At which strain along [001] under uniaxial stress does the volume per atom of Pt3Ru7 (Amm2) reach 13.82 Å³, to within 0.02 Å³? Calculations with PBEsol in VASP can answer that. Not every setting is open to calculation. Runs can be carried out at -2.4, -1.2, 0, +1.2 and +2.4 % only.

The search opens at -1.2 %, with a result of 13.74 Å³. The result so far is too low, and physics points the way: stretching a crystal usually gives it more volume. Moving accordingly to +1.2 % gives 13.90 Å³.

A linear estimate puts the target at about 0.0 %. With 0 % as the closest available setting, the calculation returns 13.82 Å³. Close enough: the search is complete.